The search covers 13 crystals of space group I-4m2 that contain sulfur, looking for a band gap of 1.351 eV with a tolerance of 0.070 eV. Each candidate is calculated separately with PBEsol in Quantum ESPRESSO. The table gives the known mean atomic mass of every candidate.

<table>
<tr><th>candidate</th><th>mean atomic mass (u)</th></tr>
<tr><td>Cd5TeSe2S2</td><td>91.17</td></tr>
<tr><td>Hg5Se4S</td><td>135.09</td></tr>
<tr><td>SnSeSN2</td><td>51.55</td></tr>
<tr><td>GeSb2S4</td><td>63.48</td></tr>
<tr><td>Cd5TeS4</td><td>81.79</td></tr>
<tr><td>HfSeSN2</td><td>63.51</td></tr>
<tr><td>Zn3SeS2</td><td>56.54</td></tr>
<tr><td>Zn5TeS4</td><td>58.27</td></tr>
<tr><td>Mg3SeS2</td><td>36.00</td></tr>
<tr><td>TlFeNiS2</td><td>76.61</td></tr>
<tr><td>Zn5Se4S</td><td>67.48</td></tr>
<tr><td>Zn7Se2S5</td><td>55.42</td></tr>
<tr><td>Hg5TeS4</td><td>125.88</td></tr>
</table>

For crystals of space group I-4m2 that contain sulfur, earlier results link a higher mean atomic mass with a smaller band gap in most cases, which indicates where to look next. The first candidate is Zn3SeS2, with a band gap of 1.704 eV. The next candidate, Zn5Se4S, has a higher mean atomic mass of 67.48 u, chosen because the last result was too high. Its result is 1.335 eV. The search therefore ends here, with this crystal as the one sought.